Screening films that contain selenium for a target ionisation energy

The aim is to find which of 12 films that contain selenium has an ionisation energy of 5.9 eV, to within 0.1 eV. The ionisation energy is calculated for one candidate at a time with PBE in VASP 6.6.1.

Each candidate's mean nearest-neighbour distance is already known from earlier work and is given in the table below.

```json
[
  {"candidate": "Mg3Se2S(11-20)", "crystal structure": "P3m1", "film": "8.3 Å", "mean nearest-neighbour distance (Å)": 2.47},
  {"candidate": "Mg3SnPb2Se6(010)", "crystal structure": "C2/m", "film": "12.4 Å", "mean nearest-neighbour distance (Å)": 2.70},
  {"candidate": "TiSnSe4(110)", "crystal structure": "Imma", "film": "5.3 Å", "mean nearest-neighbour distance (Å)": 2.51},
  {"candidate": "MgCd2Te2Se(11-20)", "crystal structure": "P3m1", "film": "6.8 Å", "mean nearest-neighbour distance (Å)": 2.69},
  {"candidate": "CdHgSeS(11-20)", "crystal structure": "P3m1", "film": "8.6 Å", "mean nearest-neighbour distance (Å)": 2.56},
  {"candidate": "MnCdSe2(11-20)", "crystal structure": "R3m", "film": "4.3 Å", "mean nearest-neighbour distance (Å)": 2.51},
  {"candidate": "Zn2Hg3Te4Se(010)", "crystal structure": "Cm", "film": "4.5 Å", "mean nearest-neighbour distance (Å)": 2.61},
  {"candidate": "ZnCdSe2(11-20)", "crystal structure": "P3m1", "film": "6.3 Å", "mean nearest-neighbour distance (Å)": 2.49},
  {"candidate": "Hg5Te3Se2(100)", "crystal structure": "Imm2", "film": "9.2 Å", "mean nearest-neighbour distance (Å)": 2.70},
  {"candidate": "MgCdSe2(10-10)", "crystal structure": "P6_3mc", "film": "11.2 Å", "mean nearest-neighbour distance (Å)": 2.56},
  {"candidate": "CsRbAu2Se2(010)", "crystal structure": "Amm2", "film": "7.2 Å", "mean nearest-neighbour distance (Å)": 2.81},
  {"candidate": "La2Se2S(11-20)", "crystal structure": "P-6m2", "film": "4.6 Å", "mean nearest-neighbour distance (Å)": 2.82}
]
```

Among films that contain selenium, a larger mean nearest-neighbour distance has mostly gone with a lower ionisation energy in earlier results. The search uses this to pick the next candidate.

The first candidate is Mg3Se2S(11-20), with an ionisation energy of 6.2 eV. As the result is too high, the search moves to a larger mean nearest-neighbour distance, choosing TiSnSe4(110) (2.51 Å). This gives 5.6 eV. On a linear estimate, the target corresponds to a mean nearest-neighbour distance near 2.49 Å. Among the remaining crystals ZnCdSe2(11-20) is closest, at 2.49 Å, and its result is 5.9 eV. With this result the crystal sought has been found, and the search ends.